The question addressed here is which strain along [001] under uniaxial stress gives Pb4Se3S (P4/mmm) a volume per atom of 28.50 Å³, to within 0.06 Å³. Runs are carried out with PBE in CP2K. The set of permitted settings is limited to -4.5, -3, -1.5 and 0 %, and any run must use one of these.

A first calculation at -4.5 % returns 28.17 Å³. It is known that stretching a crystal usually gives it more volume. With the present value too low, the search therefore moves to -3 %, which returns 28.54 Å³.

That lies within tolerance of the target of 28.50 Å³, and the search stops after two runs. An interpolation between runs places the exact value of 28.50 Å³ at around -3.16 %.